### The transverse speed of sound of crystals of space group I4_1/amd and the selection of a candidate

The question was which of 12 crystals of space group I4_1/amd had a transverse speed of sound of 4.1 km/s, within 0.1 km/s. The transverse speed of sound was calculated with PBEsol in VASP, one candidate at a time. Before the search, the mean atomic mass of every candidate was available. These values are listed in the table that follows.

```
candidate  mean atomic mass (u)
LiLuO2                       53
ZnCdO2                       52
ScSbO4                       38
SrCrO4                       34
LuAsO4                       52
Si2Ge                        43
LiTiO2                       22
YVO4                         34
SrCu2O2                      49
ZrSiO4                       31
GeO2                         35
LuVO4                        48
```

Earlier results for crystals of space group I4_1/amd had shown that those with a higher mean atomic mass mostly had a lower transverse speed of sound, and this guided the choice.

The search began with ZnCdO2, which gave 2.7 km/s.

The result fell short of the target, and a candidate with a lower mean atomic mass was chosen, ScSbO4 at 38 u. This gave 2.7 km/s.

Too low a value led to LiTiO2, whose mean atomic mass of 22 u was lower. The calculation gave 5.7 km/s.

A straight line through the two most recent results met the target at a mean atomic mass of about 31 u. Since ZrSiO4 came nearest with 31 u, it was taken next and gave 4.7 km/s.

A linear estimate from the last two results placed the target near a mean atomic mass of 36 u. The closest remaining candidate was GeO2, with 35 u, which gave 4.0 km/s.

This crystal was therefore the one sought, and the search ended after five runs.